## Screening crystals of space group Imm2 for a target effective electron mass

The aim is to find which of 9 crystals of space group Imm2 has an effective electron mass of 0.20 mₑ, within 0.02 mₑ. The effective electron mass is calculated with TPSS in VASP, one candidate at a time.

The minimum direct gap of each candidate is known from earlier calculations:

| candidate | minimum direct gap (eV) |
|---|---|
| HfSiO4 | 5.130 |
| Mg3Te2Se | 2.385 |
| Ga3As2P | 0.860 |
| Al3P2N | 0.428 |
| SiGeO4 | 3.904 |
| Cd3Te2Se | 0.668 |
| Zn3Te2Se | 1.233 |
| SiCO4 | 5.867 |
| SnSiO4 | 2.971 |

In crystals of space group Imm2, earlier results link a larger minimum direct gap mostly to a larger effective electron mass. This trend guides which candidate comes next.

First, Ga3As2P is calculated: 0.05 mₑ. To raise the result, Mg3Te2Se is chosen for its larger minimum direct gap of 2.385 eV. It gives 0.19 mₑ. The result is within tolerance, and the search ends with this crystal after two runs.